Goal for CsCuCl3 (P6_3/mmc): find the pressure that gives a density of states near the Fermi level of 0.743 states/eV per atom, to within 0.005 states/eV per atom. Runs are done in VASP 6.6.1 at the PBE level. We can set up runs at 0, 0.5, 1, 1.5 and 2 GPa and at no other setting.

Starting at 0 GPa, the calculation gives 0.817 states/eV per atom. Too high on the first run, which already used an extreme setting. The remaining choices all lie on one side. Trying 0.5 GPa: 0.789 states/eV per atom. Drawing a straight line through the two latest results points to roughly 1.32 GPa. At 1.5 GPa, the nearest setting, the value is 0.744 states/eV per atom. That is within the tolerance of the target, so the search stops here.